We look for the thickness of a film with (11-20) faces that brings the band gap of InAgO2 (R-3m) to 0.61 eV, to within 0.01 eV, calculating with optB88-vdW in SIESTA 5.4.2. We took the crystal structures as relaxed beforehand with PBEsol. Calculations were possible only at 4.9, 6.6, 8.2 and 9.9 Å.

Our first run is at 9.9 Å, and it comes out at 0.51 eV. With the first run at an extreme setting and its value too low, every remaining setting lies on one side of it. Of these, we take 8.2 Å next, and it gives 0.52 eV. The step helped but fell short, so we push on to 4.9 Å. The result is 0.69 eV. The target lies between the results at 4.9 Å and 8.2 Å, so we try 6.6 Å, which lies between them. It gives 0.61 eV. With this result inside the tolerance, we can stop the search.